The aim is to find the biaxial strain in the (10-10) plane at which the volume per atom of SiC (P6_3mc) reaches 10.22 Å³, within 0.02 Å³. Calculations with PET-OMAD-S in UPET 0.3.1 are used. Only the settings -0.8, 0, +0.8 and +1.6 % are accessible to the calculations.

We start at 0 % and obtain 10.35 Å³. Because stretching a crystal usually gives it more volume, a value that is too high points to the next setting, -0.8 %. It gives 10.21 Å³. The result is within tolerance, which ends the search after two runs. Between the runs, the interpolated setting for exactly 10.22 Å³ is about -0.743 %.